Screening crystals that contain oxygen for a wanted band gap

Here there are 8 crystals that contain oxygen, and the goal is the one whose band gap comes to 1.59 eV, within 0.10 eV. Each candidate is calculated separately with PBE, using VASP.

Earlier calculations provide the formation energy for all of the candidates, collected in this table:

| candidate | structure | formation energy (eV/atom) |
|---|---|---|
| NbVTl6O8 | Amm2 | −1.56 |
| ScPb2BiO6 | Fm-3m | −1.57 |
| CaTiO3 | R3m | −3.11 |
| SrHfAl2O6 | P-3m1 | −2.96 |
| Rb8NbGaO8 | C2/m | −1.43 |
| NaCu4O4 | P-3m1 | −0.55 |
| YZnAsO | P4/nmm | −1.83 |
| Li2TiMoO6 | R3 | −2.40 |

So, going by earlier results for crystals that contain oxygen, a higher formation energy mostly means a smaller band gap, and that is how the candidate is chosen.

Our first pick is SrHfAl2O6. It comes out at 2.76 eV.

The result is too high, so a crystal with a higher formation energy comes next: YZnAsO, with a formation energy of −1.83 eV/atom. It gives 1.21 eV.

A straight line through the last two results puts the target at a formation energy of about −2.11 eV/atom. Among the candidates left, Li2TiMoO6 comes nearest with −2.40 eV/atom, and it gives 2.63 eV.

If you put the results up on the board next to the rule that guided the search, they say the formation energy of the crystal we are looking for ought to lie between −2.40 eV/atom and −1.83 eV/atom. When we check the candidates we have not tried yet, though, none of them lands in that range. The nearest result was 1.21 eV, which came from YZnAsO.